Target: a maximum zone-centre phonon frequency without LO shift of 392 cm⁻¹ for SiGe (zinc blende), within 1 cm⁻¹, to be reached by adjusting the biaxial strain in the (110) plane. Runs use PBE in GPAW. The settings open to us are limited to -1.2, 0, +1.2 and +2.4 %.

First run at 0 % gives 401 cm⁻¹. Too high. With one point the direction is unknown, so the next run is at +1.2 %, giving 397 cm⁻¹. Following a straight line through the last two runs, about +2.7 % should hit the target. At +2.4 %, the nearest setting available, the result is 392 cm⁻¹. This is within the tolerance, so the search ends.